**The biaxial strain in the (0001) plane required for a chosen minimum direct gap in GaIn5P6 (P3m1)**

Target: a minimum direct gap of 0.53 eV for GaIn5P6 (P3m1), give or take 0.01 eV. The setting to find is the biaxial strain in the (0001) plane. Calculations are done with PBEsol in VASP 6.6.1. The available settings are -2, -1, 0, +1 and +2 %. There are no runs at any other setting.

We start at 0 %. That gives 0.43 eV. That is too low, and one run does not tell us which way to go. So a second run at +2 %: it gives 0.31 eV. A straight line through the last two runs reaches the target at about −1.7 %. The nearest available setting is −2 %, which gives 0.53 eV. Inside the tolerance. The search finishes after three runs.